Progress on matching a set formation energy among crystals that contain niobium

We have been working through 9 crystals that contain niobium to find one with a formation energy of -0.45 eV/atom, within 0.05 eV/atom, by calculating the formation energy of each candidate in turn with r2SCAN in VASP. As a starting point, the mean nearest-neighbour distance of each candidate, obtained in earlier calculations, is given in the table below.

| candidate | structure | mean nearest-neighbour distance (Å) |
|---|---|---|
| TaNb2Ge6 | C222 | 2.663 |
| TiNb2Ru3 | P4/mmm | 2.695 |
| Nb4CoP | P4/mcc | 2.553 |
| ZrHfNb2N4 | Pmm2 | 2.232 |
| TiNb3CN3 | P4/mmm | 2.196 |
| Ta3NbW4 | Pmmm | 2.777 |
| Nb4N5 | I4/m | 2.109 |
| Ta3NbRu4 | Pmmm | 2.712 |
| NbCuO3 | C2/m | 1.842 |

Among crystals that contain niobium, a larger mean nearest-neighbour distance has generally gone together with a higher formation energy in earlier results, so the search was steered accordingly.

A first calculation, for NbCuO3, yielded a formation energy of -2.19 eV/atom.

That was lower than wanted, so the search continued with TiNb2Ru3, which has a larger mean nearest-neighbour distance at 2.695 Å. Its result was -0.45 eV/atom.

That matches the target of -0.45 eV/atom, and the search was complete.